## The mean nearest-neighbour distance of crystals of two elements and a search for a target value

The question here is which of 12 crystals of two elements has a mean nearest-neighbour distance of 2.63 Å, within 0.04 Å. The mean nearest-neighbour distance is calculated one candidate at a time with PBEsol in the unnamed code. Before the search starts, the mean atomic mass of each candidate is known. The values are given below.

```
candidate	structure	mean atomic mass (u)
Mn4N	Pm-3m	46.8
ReGe2	I4/mmm	110.5
NbO2	I4_1/a	41.6
InAu2	I4/mcm	169.6
Lu2O3	Ia-3	79.6
TiAl	CsCl type	37.4
TiP	rock salt	39.4
WO3	ReO3 type	58.0
AgSn3	I4/mmm	116.0
MgZn7	P-6m2	60.2
InAu3	I4/mmm	176.4
LuTe	WC type	151.3
```

Among crystals of two elements, a higher mean atomic mass has mostly been found together with a larger mean nearest-neighbour distance in earlier results, so this helped decide which candidate to try next. For the first candidate, Mn4N, the calculated mean nearest-neighbour distance is 2.00 Å. The value is too low. The next choice is therefore AgSn3, which has a higher mean atomic mass of 116.0 u, and its result is 3.19 Å. The last two results give a straight line. The target lies at a mean atomic mass of about 83.4 u. Of the candidates left, Lu2O3 is closest (79.6 u). It gives 2.19 Å. A straight line through the two latest results points to a mean atomic mass near 95.6 u. The remaining candidate closest to this is ReGe2 (110.5 u). The calculation yields 2.68 Å. Since no untried candidate has a mean atomic mass between 79.6 u and 110.5 u, which is where the results and the search rule place the wanted crystal, the search ends without a result. ReGe2 came closest, with 2.68 Å.